Using LDA in SIESTA 5.4.2, we search for the biaxial strain in the (001) plane that gives NaCuO (I4/mmm) a mean nearest-neighbour distance of 1.978 Å, within a tolerance of 0.001 Å. Calculations can be done at -1, 0, +1 and +2 % and at no other settings.

We start at +1 % and get 1.976 Å. So far the result is too low. We know that stretching a crystal usually moves its atoms apart. That points us to +2 %, and this run gives 1.978 Å. That meets the target, so we stop after two runs.